At what biaxial strain in the (10-10) plane is the maximum zone-centre phonon frequency without LO shift of SiGe (wurtzite) equal to 388.67 cm⁻¹, within 0.50 cm⁻¹? PBE calculations in CP2K 2026.2 give the answer. The available settings are 0, +0.8, +1.6 and +2.4 %, and no others can be run.

Starting at 0 % gives 396.83 cm⁻¹. Starting at the extreme setting left a value that is too high. Every remaining setting lies on one side. The next run uses +1.6 % and gives 390.29 cm⁻¹. The step helped but not enough. Going further, to +2.4 %, gives 387.68 cm⁻¹. Between +1.6 % and +2.4 % the result crosses 388.67 cm⁻¹, yet neither setting lands within the tolerance. No setting in between is available. The nearest result is 387.68 cm⁻¹, from +2.4 %. Interpolating linearly gives about +2.10 %.